The aim is to find, among 9 crystals of space group Cm, one with a density of 5.108 g/cm³ to within 0.300 g/cm³. Each candidate was calculated in turn with optB88-vdW in SIESTA. The mean atomic mass is already known for each candidate:

| candidate | mean atomic mass (u) |
|---|---|
| Ga3AlN4 | 36.5 |
| LaY2ScO6 | 45.8 |
| NaLiSi4N6 | 18.9 |
| Ti3GeO8 | 28.7 |
| Al4SbN3 | 34.0 |
| LaScTa2O8 | 56.1 |
| Hf3Nb3C2N4 | 74.5 |
| GaAsTeSe2 | 86.0 |
| In5Ag4Au3 | 133.0 |

Earlier results for crystals of space group Cm suggest that the density is mostly higher where the mean atomic mass is higher, and the search uses this as a guide.

We began with Al4SbN3, which gives 3.679 g/cm³. Below the target, hence a higher mean atomic mass: LaScTa2O8, with 56.1 u, gives 6.956 g/cm³. Linearly, the target should lie at a mean atomic mass of about 43.6 u. The nearest remaining crystal is LaY2ScO6 (45.8 u), which gives 5.470 g/cm³. The last two results, taken on a straight line, point to a mean atomic mass near 43.3 u. Next is Ga3AlN4, closest at 36.5 u. It gives 5.235 g/cm³. This crystal matches the target of 5.108 g/cm³, and the search stops.